Finding the pressure at which Rb2O (antifluorite) reaches a target minimum direct gap

At which pressure does the minimum direct gap of Rb2O (antifluorite) reach 2.52 eV, within 0.02 eV? We answer this with PBEsol calculations in Quantum ESPRESSO. The choice is limited to 0, 0.5, 1, 1.5 and 2 GPa. A run at a setting in between is not possible.

The first setting is 1.5 GPa. It gives 2.46 eV. The value is too low. We do not yet know the direction, so a second run is made at 1 GPa. The result is 2.38 eV. We draw a straight line through the last two results. It meets the target near 1.88 GPa. We run at 2 GPa, the closest setting, and get 2.53 eV. This is close enough to 2.52 eV. The search ends after three runs.

The runs are summed up in the table that follows. They appear in the order in which they were made.

| pressure (GPa) | minimum direct gap (eV) |
|---|---|
| 1.5 | 2.46 |
| 1 | 2.38 |
| 2 | 2.53 |